The question is which of 9 crystals of three elements has a transverse speed of sound of 5.123 km/s, within 0.100 km/s. We calculate the transverse speed of sound with PET-OMat-S in UPET, one candidate at a time. For each candidate, the volume per atom is known from previous calculations, as listed below.

| candidate | structure | volume per atom (Å³) |
|---|---|---|
| InAuSn2 | P-3m1 | 28.5 |
| TiAlN2 | P3m1 | 11.5 |
| FeCoPt2 | Pmmm | 13.1 |
| TiCrC2 | P4/mmm | 9.4 |
| FeNiSi4 | R-3m | 13.1 |
| Ru2W3Si10 | C2/m | 13.6 |
| SrSnS2 | P2_1/c | 27.5 |
| GaIn3Sb4 | P-43m | 34.9 |
| Fe2CoGe | F-43m | 11.7 |

For crystals of three elements, previous results suggest that the volume per atom and the transverse speed of sound tend to move in opposite directions: a larger volume per atom mostly means a lower transverse speed of sound. The search makes use of this. A first run for GaIn3Sb4 yields 1.854 km/s. The target lies higher, so we went to a crystal with a smaller volume per atom: Ru2W3Si10, at 13.6 Å³, which gives 3.801 km/s. Since the value is too low, we picked TiCrC2, which has a smaller volume per atom of 9.4 Å³. The result is 5.240 km/s. From a linear estimate through the last two points, the target corresponds to a volume per atom near 9.7 Å³. The closest candidate left is TiAlN2, at 11.5 Å³, which yields 5.131 km/s. This crystal meets the target within the tolerance, so no further candidates were needed after four runs.